### How I found the thickness of a film with (110) faces for a chosen electron affinity in InN (zinc blende)

At what thickness of a film with (110) faces does InN (zinc blende) reach an electron affinity of 4.115 eV, within 0.040 eV? I worked it out with PBE+D3(BJ) calculations in GPAW. I took the crystal structures from an earlier relaxation with PBE and did not relax them again. The only settings I can do runs at are 3.6, 7.1, 10.7 and 14.3 Å.

At 10.7 Å the first calculation gives 4.763 eV. This is above the target, but one run isn't enough to know where to go, so the second run was at 7.1 Å, giving 4.618 eV. That step went the right way but not far enough, so I went further, to 3.6 Å. It gives 4.119 eV. This is close enough to 4.115 eV, so no further runs were needed.